Our question concerns CuAgO (Cmme): for which pressure is its maximum zone-centre phonon frequency without LO shift equal to 672.68 cm⁻¹, within a tolerance of 0.80 cm⁻¹? We answer it by calculation, using Quantum ESPRESSO with PBEsol. The calculations can be carried out only at the following settings: 0, 2.5, 5 and 10 GPa.

Our starting point is 0 GPa, which gives 680.16 cm⁻¹.

Since the first run sat at the edge of the available settings and its value was too high, the remaining settings all lie on one side. Of these, 2.5 GPa is tried next and gives 672.97 cm⁻¹. The result meets the target of 672.68 cm⁻¹ within the tolerance, and no further runs are needed.